### TiC (rock salt): setting the lattice parameter a with the pressure

We want to find the pressure at which TiC (rock salt) has a lattice parameter a of 4.289 Å, give or take 0.002 Å. To find it, we run MACE-MPA-0 calculations in MACE. The available settings are limited to 0, 3, 6 and 9 GPa.

We start at 0 GPa and get 4.332 Å. Our current value is too high, and pressure usually shortens the lattice parameters. The search therefore moves to 3 GPa, which gives 4.317 Å. From a straight line through the previous two runs, the estimate is about 8.6 GPa. The next run is at 9 GPa, as near to it as we can get, giving 4.289 Å. The result is close enough to the target, so we are done after three runs.

For reference, here are all of these runs again, in the order they were carried out.

| pressure (GPa) | a (Å) |
|---|---|
| 0 | 4.332 |
| 3 | 4.317 |
| 9 | 4.289 |